Search over biaxial strain in the (001) plane for a wanted density of states near the Fermi level of Ti3Ga2Ni3B (Amm2)

Calculations with PBEsol in VASP 6.6.1 determine the biaxial strain in the (001) plane that brings the density of states near the Fermi level of Ti3Ga2Ni3B (Amm2) to 0.806 states/eV per atom within 0.004 states/eV per atom. Only the settings -1, 0, +1 and +2 % are available for runs.

The first run, at 0 %, gives 0.741 states/eV per atom. Too low, direction unknown from one run. Second run at −1 % gives 0.716 states/eV per atom. A straight line through the last two runs reaches the target at about +2.6 %. The nearest available setting, +2 %, gives 0.804 states/eV per atom. That matches 0.806 states/eV per atom within tolerance, and the search stops here, after three runs.